## Picking one of the point defects in crystals that contain tungsten by its change in volume per atom

The task was to find a crystal with a change in volume per atom of 2.47 %, within 0.20 %, among 12 point defects in crystals that contain tungsten. Calculations used r2SCAN+D3(BJ) in GPAW 26.7.0, one crystal after another.

The table shows the distance to the site's neighbours of the candidates, as found in earlier calculations.

```
candidate  crystal structure                      defect  mean distance to neighbours (Å)
W2Te3Se                   Pm                      25% Nb                             2.83
WS2                 P6_3/mmc  Te-doped, cell of 24 atoms                             2.54
WMo3Se4S4                R3m  Sb-doped, cell of 24 atoms                             2.73
ReWMo2S8                Pmm2                     12.5% P                             2.41
NbWSe2S2               P-6m2  Sb-doped, cell of 24 atoms                             2.88
WMo3S8                  Imm2  Nb-doped, cell of 24 atoms                             2.43
W4Se3S5                   Pm                     12.5% V                             2.40
TaWS4                  P-3m1                    12.5% As                             2.78
WMoSe2S2                P3m1                    12.5% Sb                             2.77
NbWS4                  P-6m2  Re-doped, cell of 24 atoms                             2.39
VWSe2S2                 P3m1                       25% P                             2.31
WMoTe2Se2               P3m1   V-doped, cell of 24 atoms                             2.58
```

Among point defects in crystals that contain tungsten, a larger distance to the site's neighbours had mostly gone with a larger change in volume per atom in earlier results. We used this to choose.

We started with V-doped WMoTe2Se2. It gave -0.49 %.

Too low. The next candidate needed a larger distance to the site's neighbours. Sb-doped NbWSe2S2 had 2.88 Å and gave 2.40 %.

This was the crystal we were looking for. The search stopped.